The task is to find the strain along [0001] under uniaxial stress that gives ZrSiC2 (R3m) a band gap of 1.95 eV within 0.01 eV. Each run is a GLLB-SC calculation in GPAW 26.7.0. All geometries come from an earlier relaxation with r2SCAN. The set of possible settings is fixed: 0, +0.75, +1.5 and +2.25 %.

A first calculation at 0 % returns 2.06 eV. The first result, taken at the outermost setting, exceeded the target. The search can only move one way from there, so +0.75 % followed, giving 2.02 eV. A linear estimate from the last two points puts the target near +2.06 %. The closest setting that can be run is +2.25 %, and it gives 1.94 eV. That result is within the tolerance of the target, which ends the search.

Here are all the runs described above, in the order they were made:

```
strain (%)  band gap (eV)
0                    2.06
0.75                 2.02
2.25                 1.94
```